The question here is at which biaxial strain in the (001) plane the density of CaGaN (P4/nmm) reaches 4.34 g/cm³, to within 0.01 g/cm³. We answer it with PBEsol calculations in VASP 6.6.1. Any answer must be taken from the settings that can actually be run, which are -1.6, -0.8, 0, +0.8 and +1.6 %.

Starting at -1.6 %, the result is 4.51 g/cm³. So far the result is too high, and we know that stretching a crystal usually lowers its density. That points to 0 % as the next setting. It gives 4.40 g/cm³. From a straight line through the last two runs, the target should lie near +0.87 %. A run at +0.8 %, the nearest setting on offer, gives 4.34 g/cm³. The result lies within the tolerance, which ends the search after three runs.